The task is to find the biaxial strain in the (0001) plane at which Zn2SeS (P3m1) has a density of 4.76 g/cm³, to within 0.01 g/cm³. The calculations use Stillinger-Weber in LAMMPS. Only the settings -2.4, -1.2, 0, +1.2 and +2.4 % are available for runs.

We start at 0 % and obtain 4.70 g/cm³.

The value so far is too low. Since stretching a crystal usually lowers its density, the next run uses -2.4 %. It gives 4.83 g/cm³.

The last two runs define a line that meets the target near -1.1 %. Running at -1.2 %, the nearest setting, gives 4.76 g/cm³.

The result lies within the tolerance, and the target of 4.76 g/cm³ is met after three runs.